Calculations with BEEF-vdW in VASP are used to find at which thickness of a film with (10-11) faces the electron affinity of SrMg2As2 (P-3m1) equals 2.66 eV, within 0.01 eV. Calculations are available only at 6.8, 10.1, 13.5 and 16.9 Å.

The first run, at 10.1 Å, gives 2.70 eV. As the value exceeds the target and the direction is not yet known, the next run is at 13.5 Å. It gives 2.68 eV. The value came closer but not close enough, so the search continues further, at 16.9 Å. It gives 2.65 eV. The target is reached within the tolerance, and the search finishes here.